The question here is at which strain along [110] under uniaxial stress the band gap of ZrHfN2F2 (P-4m2) comes within 0.01 eV of 4.45 eV. I answered it with G0W0@PBE calculations in VASP 6.6.1. All calculations start from structures that I relaxed earlier with PBEsol. Only the settings 0, +1, +2 and +3 % are open to calculation here.

My first run was at 0 %, and the result is 4.75 eV.

The first run was at an extreme setting and gave a value that was too high. Only settings on one side of it remain, so I continued with +2 %, which gives 4.62 eV.

The last step went the right way but not far enough, so I ran +3 %, further on. It gives 4.45 eV.

That result lies close enough to the target of 4.45 eV, and the search stops after three runs.